For TiSiC2 (P3m1), the goal is a band gap of 1.489 eV within 0.008 eV, and the biaxial strain in the (0001) plane that gives it is sought through r2SCAN calculations in the unnamed plane-wave code. Only the settings -1, 0, +1 and +2 % were available for the runs.

Starting at 0 %, the calculation gives 1.387 eV. A second run at -1 % is needed, because the value is too low and one point alone does not show the direction. It gives 1.327 eV.

A straight line through the last two runs reaches the target at about +1.7 %. The nearest available setting is +2 %, which gives 1.485 eV. Here the target of 1.489 eV is met within the tolerance, after three runs in total.